The aim is to find the strain along [0001] under uniaxial stress at which Si3Ge5 (R3m) has a mean nearest-neighbour distance of 2.406 Å, to within 0.001 Å. I use LDA in SIESTA 5.4.2. I can run calculations only at the following settings: 0, +0.75, +1.5 and +2.25 %.

Starting at 0 %, I get 2.398 Å. Result so far: too low. It is known that stretching a crystal usually moves its atoms apart, which points to +0.75 %. That run gives 2.405 Å. The value is close enough to 2.406 Å, so I end the search after two runs.